# Screening crystals of three elements for a given band gap

The aim here is to find, among 12 crystals of three elements, one with a band gap of 3.541 eV to within 0.100 eV. Each candidate is calculated in turn using PBE+D3(BJ) in SIESTA 5.4.2. We already know the mean atomic mass of each candidate, collected in the table below.

```
candidate          mean atomic mass (u)
ZnHgS2 (P3m1)                        83
Mg3As2O8 (P2_1/c)                    27
Sr3PbO (Pm-3m)                       97
CaCd2P2 (P-3m1)                      65
CaZn3O4 (P-43m)                      38
Mg4CdTe5 (R3m)                       85
In2SeS (P3m1)                        85
BaSnF4 (P4/nmm)                      55
InAuCl4 (C2/m)                       76
Ba2SO (R-3m)                         81
Al4As3P (Pm)                         45
AlAgTe2 (I-42d)                      98
```

Earlier results for crystals of three elements show that those with a higher mean atomic mass mostly have a smaller band gap, which helps guide the choice here.

1. Starting with AlAgTe2, the calculation gives 1.354 eV.
2. With the result below the target, we try BaSnF4, whose mean atomic mass of 55 u is lower. Its result is 3.564 eV.

That settles it: this is the crystal the search set out to find.